Which biaxial strain in the (001) plane gives BaTiO3 (I4/m) the right strain normal to the plane

So, for BaTiO3 (I4/m): which biaxial strain in the (001) plane brings its strain normal to the plane to -1.39 %, to within 0.10 %? We'll work it out with r2SCAN, using VASP. We can only run it at -2, -1, +1 and +2 %, so those are the settings to pick from.

Starting at -2 %, we get 1.46 %.

We know that a crystal that is stretched in a plane usually gets thinner across it. With the current value too high, the sensible next step is -1 %, and that gives 0.71 %.

If you draw a straight line through the last two points, it reaches the target near +1.8 %. So we go to +2 %, the closest available, and get -1.41 %.

That lands inside the tolerance around the target of -1.39 %, so we stop.